**Crystals of three elements selected by their minimum direct gap**

One by one, 12 crystals of three elements are calculated with WC in SIESTA 5.4.2, with the goal of finding a minimum direct gap of 2.266 eV within 0.200 eV.

Earlier calculations give the formation energy of each candidate, as listed in the following table.

```
candidate         structure  formation energy (eV/atom)
BaAu2O2            I4_1/amd                     −1.1937
SnPbO3                 P4mm                     −1.4774
Na4HgSb2               R-3m                     −0.3634
SrTiO3     cubic perovskite                     −3.4261
ScAlO3                  R-3                     −3.4065
K4ZnP2               C222_1                     −0.4130
Pb5Se2S3               R-3m                     −0.6239
HfPbO3     cubic perovskite                     −2.6869
Ge3Sn3N8                 Pm                      0.0274
Mg2ZrO4              spinel                     −3.1061
Ti2N2O               I4/mmm                     −2.2228
YAgO2              P6_3/mmc                     −2.4524
```

For crystals of three elements, earlier results indicate that the minimum direct gap is mostly smaller where the formation energy is higher. This relation helps in choosing which candidate to try. A first calculation on BaAu2O2 yields 1.599 eV. Being below the target, this result leads us to SnPbO3, which has a lower formation energy of −1.4774 eV/atom. The calculation returns 1.605 eV. That falls short of the target, which points to a lower formation energy. The next candidate is Ti2N2O (−2.2228 eV/atom), and it yields 0.952 eV. Against the guiding tendency, Ti2N2O ends up further from the target, a reminder that the formation energy is not all that counts. We carry on. Being below the target, this result leads us to ScAlO3, which has a lower formation energy of −3.4065 eV/atom. The calculation returns 4.578 eV. From a linear estimate based on the last two results, the target should lie at a formation energy near −2.6518 eV/atom. The nearest remaining candidate, HfPbO3 at −2.6869 eV/atom, gives 2.377 eV. This crystal is therefore the one being looked for, and the search stops.